# Tuning the mean nearest-neighbour distance of ZnSe (zinc blende) by biaxial strain in the (001) plane

The aim was to find the biaxial strain in the (001) plane at which the mean nearest-neighbour distance of ZnSe (zinc blende) reached 2.455 Å, within 0.002 Å. This was done with Stillinger-Weber calculations in LAMMPS. The calculations were restricted to the settings -3, -1.5, 0, +1.5 and +3 %, and no other values were accessible.

The search began at +3 %, which gave 2.480 Å.

Because stretching a crystal usually moves its atoms apart, and the value obtained so far was too high, the appropriate next setting was 0 %. It gave 2.455 Å.

Since this fell within the tolerance, the search stopped after two runs.